## Search over pressure for a target density of HfPdSi (Pnma)

Using UPET with PET-MAD-S 1.6+D3(BJ), I looked for the pressure at which the density of HfPdSi (Pnma) came to 11.26 g/cm³, allowing a deviation of 0.04 g/cm³. I was limited to runs at 0, 5, 10 and 15 GPa, so no intermediate settings were tried.

The first run, at 0 GPa, gave 10.98 g/cm³. The result so far was too low, and pressure raises the density. That pointed to 5 GPa as the next setting, which gave 11.29 g/cm³. With that run inside the tolerance, the search was complete after two runs. Interpolating between the runs, exactly 11.26 g/cm³ would have been reached at about 4.52 GPa.